### Which biaxial strain in the (001) plane gives Ba2TiSnO6 (P4/mmm) the wanted density

This search looks for the biaxial strain in the (001) plane at which the density of Ba2TiSnO6 (P4/mmm) comes to 6.72 g/cm³, within 0.01 g/cm³, using rigid-ion Morse in LAMMPS 22 Jul 2025. Only the settings -3, -2, -1 and 0 % are available for runs.

We start at 0 % and obtain 6.65 g/cm³. The value so far is too low. Since stretching a crystal usually lowers its density, the search moves to -1 %, which gives 6.72 g/cm³. The target of 6.72 g/cm³ is met within the tolerance, so no further run is needed.